Strain along [0001] under uniaxial stress as a means to set the volume per atom of Zn4CdS5 (R3m)

At which strain along [0001] under uniaxial stress does the volume per atom of Zn4CdS5 (R3m) reach 20.836 Å³, within 0.009 Å³? We answer this with Stillinger-Weber calculations in LAMMPS. The accessible settings are restricted to 0, +0.75, +1.5 and +2.25 %.

At +0.75 %, the result is 20.783 Å³. Because stretching a crystal usually gives it more volume, a value that is too low points to +1.5 %. It gives 20.838 Å³. With this result within tolerance, the search for 20.836 Å³ ends.